For KLaS2 (R-3m), we look for the pressure that gives a volume per atom of 26.7 Å³ (within 0.1 Å³). Calculations with PET-OMat-S in UPET will tell us. Keep in mind that we cannot pick any setting we like. Runs exist for 0, 1.5, 3 and 4.5 GPa and nothing else.

The first run is at 0 GPa. It gives 29.4 Å³. We are too high at the moment. Recall that pressure lowers the volume per atom. This points us to 1.5 GPa, which gives 28.3 Å³. Draw a straight line through the last two runs. It reaches the target at about 3.7 GPa. The nearest available setting is 3 GPa. It gives 27.4 Å³. A linear estimate from the last two runs puts the target near 4.2 GPa. We take the closest setting we have, 4.5 GPa. The result is 26.7 Å³. The result lies within the tolerance. The search is over after four runs.

Here is the full list of runs. The order is the order of calculation.

| pressure (GPa) | volume per atom (Å³) |
|---|---|
| 0 | 29.4 |
| 1.5 | 28.3 |
| 3 | 27.4 |
| 4.5 | 26.7 |